This section describes how I searched 17 crystals that contain oxygen for a density of 4.78 g/cm³ (within 0.10 g/cm³), computing the density for each candidate in turn with rigid-ion Morse in LAMMPS 22 Jul 2025. Each candidate's mean atomic mass is known in advance, as shown in the table below.

```
candidate	structure	mean atomic mass (u)
CaCr2O4	spinel	29.7
Ca2TiSnO6	Fm-3m	34.3
MgO	Pm-3n	20.2
Ba3SrZr2Sn2O12	I4mm	55.6
Ti2MnZnO6	R3	31.2
Ba2ZrTiO6	Fm-3m	51.0
Ca4ZnO5	I4/m	30.6
SrTiFe2O6	R3	34.3
Nd2TiZnO6	P4/mmm	49.8
ScAlO3	R3c	24.0
Si2GeSnO8	P2/m	31.3
BaSr2Zr2SnO9	Cmmm	50.5
Zr3GeO8	Amm2	39.5
ZnSiO3	R3m	28.3
Mg2GeO4	I-42d	26.5
ZrO2	P2_1/c	41.1
MgZnSiGeO6	R3	28.6
```

I picked the next candidate using a trend seen in earlier results for crystals that contain oxygen, where those with a higher mean atomic mass mostly also have a higher density.

Starting with CaCr2O4, I obtain 4.06 g/cm³. To raise the result, I turned to Ca2TiSnO6, which has a higher mean atomic mass of 34.3 u. Its result is 4.69 g/cm³. With this result, the crystal meets the target value 4.78 g/cm³, and no further candidates were needed.